Which of 13 crystals that contain nitrogen has a band gap of 3.5 eV, within 0.2 eV? To answer this, the band gap is calculated candidate by candidate at the PBEsol+D3(BJ) level using VASP. Structural relaxation was carried out beforehand at the PBEsol level.

The candidates and their known values of the mean atomic mass are given in the following table.

| candidate | mean atomic mass (u) |
|---|---|
| Cd2NF (R-3m) | 64.5 |
| AlB3AsN3 (P3m1) | 22.0 |
| Si2GeN4 (P2_1/m) | 26.4 |
| Ga5InN6 (Cm) | 45.6 |
| AlGaAsN (P3m1) | 46.4 |
| Si3Ge3N8 (C2) | 29.6 |
| In2SbN (R3m) | 91.4 |
| In2AsN (P3m1) | 79.6 |
| ZnSiN2 (P3m1) | 30.4 |
| Li2SeC2SN2 (Pm) | 22.1 |
| Ag2SeC2SN2 (Pm) | 47.4 |
| AlGa3AsN3 (P3m1) | 44.1 |
| AlN (wurtzite) | 20.5 |

For crystals that contain nitrogen, earlier data suggest that the band gap is mostly smaller where the mean atomic mass is higher, which is used to direct the search.

1. The search starts with Ga5InN6, yielding 1.3 eV.
2. The result is below the target, so AlN, with a lower mean atomic mass of 20.5 u, is calculated next and gives 4.1 eV.
3. The last two results, joined by a straight line, point to a mean atomic mass of about 25.9 u. Among the candidates left, Si2GeN4 is nearest, with 26.4 u, and gives 3.6 eV.

This crystal thus satisfies the target, and the search ends after three runs in total.